The question here is at which strain along [11-20] under uniaxial stress the maximum atomic spin moment of Hf3CrMo2N6 (P3m1) reaches 1.71 μB, within 0.01 μB. I answered it with PBEsol calculations in the unnamed code. We were limited to runs at -2, -1, 0, +1 and +2 %.

At +1 %, the first run gives 1.69 μB. So far the value is too low. A single run cannot show the direction. The next run is at 0 %. It gives 1.66 μB. A linear estimate from the last two runs puts the target near +1.7 %. The closest setting I can use is +2 %. The result there is 1.71 μB. This result is within the tolerance of the target. The search ends here.